Which of 14 films with (001) faces has an electron affinity of 0.8 eV, within 0.1 eV? The electron affinity is calculated with PBE in GPAW 26.7.0, one candidate at a time.

Below are the candidates with their band gap, taken from earlier calculations.

\begin{tabular}{lrrr}
\hline
candidate & crystal structure & film & band gap (eV) \\
\hline
AgBr(001) & rock salt & 5.8 Å & 1.278 \\
CsBSe3(001) & P2\_1/c & 6.1 Å & 1.552 \\
Al2O3(001) & C2/m & 11.0 Å & 2.696 \\
ZnP2O6(001) & C2/c & 9.5 Å & 2.444 \\
SnF2(001) & P4\_12\_12 & 8.5 Å & 3.921 \\
TiO2(001) & rutile & 5.9 Å & 2.724 \\
MgZnO2(001) & I4\_1/amd & 8.6 Å & 1.302 \\
Ba2PbO4(001) & I4/mmm & 13.4 Å & 1.447 \\
MgSiO3(001) & – & 7 Å, O at the surface & 3.278 \\
SnO2(001) & Pbcn & 10.6 Å & 0.508 \\
AgCl(001) & rock salt & 16.9 Å & 1.003 \\
Si2Ge(001) & C2/c & 9.7 Å, H-capped & 0.829 \\
ZrTiO4(001) & P2/c & 7.7 Å & 2.465 \\
RbBH4(001) & F-43m & 17.4 Å & 5.652 \\
\hline
\end{tabular}

Among films with (001) faces, those with a larger band gap mostly have a smaller electron affinity. We use this trend to choose the next candidate.

First comes Si2Ge(001). The calculated electron affinity is 3.7 eV. Since the result is too high, the next choice is MgSiO3(001), with a larger band gap of 3.278 eV. The calculation gives 3.4 eV. This is too high. The next candidate should have a larger band gap. RbBH4(001), at 5.652 eV, gives 0.9 eV. This is within the tolerance. The search is complete.